To find the biaxial strain in the (001) plane at which the minimum direct gap of Li2S (antifluorite) comes to 3.98 eV within 0.02 eV, we ran WC calculations in SIESTA 5.4.2. Only the settings -2, -1, 0, +1 and +2 % were available for the runs.

Starting at 0 %, we obtained 4.08 eV. Too high. With only one point the direction was unclear, so we ran a second calculation at -2 %, which gave 4.22 eV. Drawing a straight line through the last two results put the target near +1.4 %. The closest setting we could use was +1 %. It gave 3.97 eV. That result met the target of 3.98 eV, and no further runs were made.